### Searching crystals of space group I-42d that contain tellurium for a target band gap

The search covers 8 crystals of space group I-42d that contain tellurium and seeks a band gap of 1.50 eV, within 0.05 eV. The band gap of each candidate is calculated separately with r2SCAN+SOC in the unnamed plane-wave code.

For all candidates, the mean atomic mass is already available, as listed below.

```
candidate  mean atomic mass (u)
ScCuTe2                   90.93
YCuTe2                   101.91
MgHgTe2                  120.02
AgInTe2                  119.47
AlAgTe2                   97.51
TlCuTe2                  130.78
InCuTe2                  108.39
ZnBeTe2                   82.40
```

Among crystals of space group I-42d that contain tellurium, a higher mean atomic mass mostly goes with a smaller value of band gap, according to earlier results. The search makes use of this.

1. The first candidate is ZnBeTe2, with a band gap of 2.10 eV.
2. The result lies above the target. The search therefore moves to AlAgTe2, whose mean atomic mass is higher at 97.51 u, and obtains 1.53 eV.

With this result the search for a crystal matching 1.50 eV is complete.